For Ag2PbO2 (C2/c), we look for the biaxial strain in the (001) plane that brings the density to 8.062 g/cm³, allowing a tolerance of 0.010 g/cm³. Each run is a CHGNet 0.3.0 calculation in the chgnet package. The settings open to us are limited to -1.5, 0, +1.5 and +3 %, so only these can be considered.

We start with 0 % and obtain 8.160 g/cm³.

We know that stretching a crystal usually lowers its density. With the current value too high, this points to +1.5 % as the next setting, and the run there gives 8.067 g/cm³. With this, the target of 8.062 g/cm³ is met within the tolerance, and we stop.